At which biaxial strain in the (11-20) plane does the mean nearest-neighbour distance of GaAlN2 (P3m1) reach 1.887 Å, within 0.001 Å? Calculations with LDA in SIESTA 5.4.2 answer this. Runs are possible only at -1.5, -0.75, 0, +0.75 and +1.5 %.

A first run at 0 % yields 1.895 Å.

So far the value is too high. Given that stretching a crystal usually moves its atoms apart, -0.75 % is run next and produces 1.887 Å. The result lies within the tolerance of the target, and the search stops after two runs.